**Finding the pressure that gives GaN (wurtzite) a chosen density**

For GaN (wurtzite), we look for the pressure that gives a density of 6.198 g/cm³, to within 0.010 g/cm³. Each run is a PBEsol calculation in VASP. We can carry out runs at 0, 2.5, 5 and 7.5 GPa and at no other settings.

The first run, at 7.5 GPa, gives 6.349 g/cm³. So far the value is too high. Physics gives a clear hint here: pressure raises the density. Following that hint, we move to 2.5 GPa and obtain 6.199 g/cm³. This meets the tolerance, and no further runs are needed.